The aim is the biaxial strain in the (10-10) plane that brings the mean nearest-neighbour distance of Li4GaAu2Pb (R3m) to 2.648 Å, within 0.002 Å. Calculations with MACE-MPA-0 in MACE answer this. Computations were restricted to -3, -2, -1 and 0 %.

At 0 %, the first run yields 2.687 Å. The current value is too high, and stretching a crystal usually moves its atoms apart. Accordingly, −2 % is tried next and yields 2.662 Å. A straight line through the last two runs reaches the target at about −3.1 %. The nearest available setting, −3 %, gives 2.648 Å. The target of 2.648 Å is thus met within tolerance, after three runs.

The table below gives every run in chronological order.

| strain (%) | mean nearest-neighbour distance (Å) |
|---|---|
| 0 | 2.687 |
| −2 | 2.662 |
| −3 | 2.648 |